# Finding the strain along [110] under uniaxial stress that sets the volume per atom of SrHfO3 (I4/mcm)

We look for the strain along [110] under uniaxial stress at which SrHfO3 (I4/mcm) has a volume per atom of 13.459 Å³, within 0.010 Å³. The runs use r2SCAN in VASP 6.6.1. We can only run the calculations at -1.5, -0.75, 0, +0.75 and +1.5 %.

A first calculation at 0 % returns 13.585 Å³. Because stretching a crystal usually gives it more volume, a result that is too high calls for a move toward -0.75 %. That run gives 13.520 Å³. A linear estimate from the last two runs points to about -1.45 %. We run the nearest setting, -1.5 %, and get 13.454 Å³. The result meets the tolerance. We stop here.